**Screening crystals that contain calcium by minimum direct gap**

Here I try to find, out of 9 crystals that contain calcium, one whose minimum direct gap is 4.683 eV within 0.100 eV. Each candidate is calculated separately with rSCAN in VASP 6.6.1.

For each candidate, the formation energy is available from earlier calculations:

```
candidate           formation energy (eV/atom)
BaCaHf2O6 (Amm2)                        -3.691
Ca2ScNbO6 (Pmm2)                        -3.330
Ca2ScNbO6 (P4/mmm)                      -3.227
Ca2TaAlO6 (P4/mmm)                      -3.327
Ca2ZrSnO6 (Fm-3m)                       -2.941
CaTi2PbO6 (P4/mmm)                      -3.004
CaZnSe2 (P3m1)                          -1.310
Ba4CaO5 (I4/m)                          -2.832
CaZnSeS (P3m1)                          -1.389
```

In earlier results for crystals that contain calcium, the minimum direct gap mostly falls as the formation energy rises, so a higher formation energy points to a smaller minimum direct gap. I picked candidates on that basis.

Ca2ZrSnO6 comes first, and its minimum direct gap is 4.532 eV. That is too low, so I take a crystal with a lower formation energy next: Ca2ScNbO6 (P4/mmm), with -3.227 eV/atom. It gives 1.665 eV. The result for Ca2ScNbO6 (P4/mmm) moved away from the target, against the rule of thumb, so the formation energy is not all that counts. I continue the search. To bring the value up, I pick BaCaHf2O6, with a lower formation energy (-3.691 eV/atom), and get 4.634 eV. So this crystal is the one I was looking for, found after three runs.